Aim: find which of 12 crystals that contain silver has an elastic constant C12 of 57.0 GPa, within 3.0 GPa. The elastic constant C12 is calculated with PBE in VASP, one candidate at a time. Table: formation energy for each candidate, from earlier calculations.

```
candidate          formation energy (eV/atom)
AgSe3 (Im-3m)                           0.035
InAg3 (P-6m2)                           0.031
LiAg2Sn (Heusler)                      -0.233
Ag2ClF (P4/mmm)                        -0.681
Ag2SiF6 (Fm-3m)                        -2.183
Al2CuAgS4 (I-4)                        -0.778
AlNiAgRu (F-43m)                        0.022
Li2AgBi (Heusler)                      -0.361
Al2CuAg (R3m)                          -0.035
K2InAgCl6 (Fm-3m)                      -1.343
InAg2Au (Heusler)                      -0.053
RbAg3O2 (P-3m1)                        -0.416
```

Earlier data on crystals that contain silver: formation energy and elastic constant C12 mostly rise together. So a higher formation energy points to a higher elastic constant C12. This guides the selection.

1. Run 1 is for AlNiAgRu. It gives 155.8 GPa.
2. Too high. So the next candidate has a lower formation energy. This is K2InAgCl6, at -1.343 eV/atom. Result: 19.3 GPa.
3. A linear estimate places the target near a formation energy of -0.966 eV/atom. The next candidate is Al2CuAgS4 (-0.778 eV/atom), the closest of those remaining, with a result of 58.6 GPa.

This crystal meets the target. The search is complete.